Among 11 crystals of two elements, a crystal with a longitudinal speed of sound of 4.9 km/s, within 0.1 km/s, was sought by calculating the longitudinal speed of sound of one candidate after another with PBEsol in the unnamed plane-wave code.

The volume per atom of each candidate is known from earlier calculations and is listed in the following table.

| candidate | volume per atom (Å³) |
|---|---|
| Co2P (antifluorite) | 11.02 |
| W6Mo (C2/m) | 15.64 |
| LiCu2 (CdI2 type) | 11.77 |
| In4C3 (R-3m) | 16.71 |
| Ti3Cu (Pm-3n) | 14.95 |
| GeSe (R3m) | 21.77 |
| PbTe (rock salt) | 33.41 |
| BaSe3 (P4/mbm) | 25.89 |
| CoSb3 (Im-3) | 22.67 |
| YH2 (fluorite) | 11.40 |
| MoH2 (fluorite) | 6.95 |

In earlier results for crystals of two elements, the longitudinal speed of sound mostly falls as the volume per atom rises, and this relation guided which candidate came next. For Co2P, the first crystal calculated, the longitudinal speed of sound is 7.4 km/s. This is too high, so a crystal with a larger volume per atom is taken next: CoSb3, with a volume per atom of 22.67 Å³. It gives 4.8 km/s. The calculation for CoSb3 yields 4.8 km/s, in agreement with the target of 4.9 km/s.